Finding a crystal with a target elastic constant C11 among crystals of space group F-43m

We want to find, among 9 crystals of space group F-43m, one with an elastic constant C11 of 36.9 GPa (within 6.0 GPa). Each candidate is calculated in turn using MACE-MPA-0 in MACE.

From earlier calculations, the volume per atom of each candidate is already known:

| candidate | volume per atom (Å³) |
|---|---|
| Ga4InAuSe8 | 23.95 |
| NiAu2Sn | 17.34 |
| AlCu2Ru | 12.78 |
| BaSrHfGeO6 | 13.07 |
| NiCu2Sn | 13.82 |
| MnGaAgPt | 15.65 |
| NiAg2Sn | 17.08 |
| HgSO4 | 26.34 |
| AlNiCu2 | 12.04 |

In crystals of space group F-43m, the volume per atom and elastic constant C11 have tended to move in opposite directions in earlier results: a larger volume per atom mostly means a lower elastic constant C11. That guides the search. For the first calculation I took AlCu2Ru. The result is 207.5 GPa. This is too high. Going to a larger volume per atom leads to Ga4InAuSe8, at 23.95 Å³, which gives 58.9 GPa. From a straight line through the two most recent results, the target should sit at a volume per atom of about 25.60 Å³. The best match left is HgSO4 at 26.34 Å³, giving 39.2 GPa. With 39.2 GPa, HgSO4 is within tolerance, and the search stops after three runs.